## Searching crystals of space group P4/mmm for a chosen density

Which of 10 crystals of space group P4/mmm has a density of 6.57 g/cm³, within 0.20 g/cm³? The density is calculated with PET-MAD-S 1.6 in UPET, one candidate at a time.

Each candidate comes with a known mean atomic mass:

| candidate | mean atomic mass (u) |
|---|---|
| RbWN2F | 63 |
| NbAlRu2 | 81 |
| NaAgCl2 | 50 |
| Sc3InN4 | 38 |
| Sn6TeSe2S3 | 91 |
| TiNb2Mo3 | 87 |
| TiInN2 | 48 |
| WMo3 | 118 |
| YSc2GaN4 | 38 |
| VZn2Al | 52 |

Among crystals of space group P4/mmm, a higher mean atomic mass usually goes with a higher density. The search uses this as a guide.

First up is NaAgCl2, with a result of 3.84 g/cm³.

The result falls short. We turn to a crystal with a higher mean atomic mass: NbAlRu2, at 81 u. Its result is 9.09 g/cm³.

A straight line through the last two results puts the target at a mean atomic mass of about 66 u. Of the candidates left, RbWN2F comes nearest, at 63 u. It gives 7.75 g/cm³.

That is too high, so the next candidate should have a lower mean atomic mass. The choice is VZn2Al, whose mean atomic mass is 52 u. It gives 6.33 g/cm³.

The search ends here without a match. Judging by the results so far and the rule that guided the search, the wanted crystal should have a mean atomic mass between 52 u and 63 u. None of the untried candidates falls in that range. The closest result came from VZn2Al, with 6.33 g/cm³.